Calculations with HSE06@PBE in GPAW were used to find the biaxial strain in the (0001) plane at which the band gap of MgMoN2 (P6_3/mmc) is 0.953 eV, within 0.030 eV. Before these calculations, all crystal structures were relaxed with PBEsol. Only -2, -1, 0, +1 and +2 % can be run, and nothing in between.

Starting at −1 % gives 1.572 eV. Too high. With a single point the direction is unknown, so a second run at 0 %: 1.340 eV. A straight-line estimate through the last two runs gives about +1.7 %. Running the nearest setting, +2 %, yields 0.943 eV. That is close enough to 0.953 eV to be within the tolerance, so no further runs are needed.